At which number of layers does the minimum direct gap of BN (R3m) come to 6.13 eV, within 0.03 eV? Calculations with HSE06@PBE in GPAW 26.7.0 are used to answer this. The structures used had previously been relaxed with rev-vdW-DF2. Calculations are available only at the following settings: 1, 2, 3 and 5 layers.

At 3 layers, the first run yields 5.81 eV. The value is too low. As a single run gives no direction, a second is made at 2 layers, giving 5.95 eV. The last step went the right way but not far enough, so the next run is at 1 layer. It gives 6.14 eV. This is within the tolerance, and the search ends after three runs.